This section shows how to search a set of 13 crystals of space group I4_1/amd for a band gap of 3.23 eV, within 0.20 eV. The band gap of each candidate is calculated in turn with HSE06@PBE in GPAW. All structures had been relaxed beforehand, using PBE. The following table lists the known mean atomic mass of each crystal.

```
candidate  mean atomic mass (u)
ZrS2                      51.78
LiInO2                    38.44
LuAlN2                    57.49
BiNO4                     47.83
ZrO2                      41.07
YPO4                      30.65
YBiO4                     60.31
TaBiO4                    75.65
ZrSiO4                    30.55
LiGaO2                    27.17
GeO2                      34.88
NaYO2                     35.97
ZnCdF4                    42.30
```

Among crystals of space group I4_1/amd, a higher mean atomic mass has mostly gone together with a smaller band gap in earlier results. This helps us decide which candidate to try next.

The first candidate is LuAlN2, with a calculated band gap of 2.38 eV. The result lies below the target. We therefore turn to ZrS2, which has a lower mean atomic mass of 51.78 u, and obtain 1.41 eV. Here the rule of thumb fails: the result for ZrS2 is further from the target. The mean atomic mass is a useful guide, but not a complete one. Since the value is too low, the next candidate should have a lower mean atomic mass. We take LiInO2 (38.44 u) and find 3.12 eV. This is the crystal we were looking for, and the search ends here after three runs.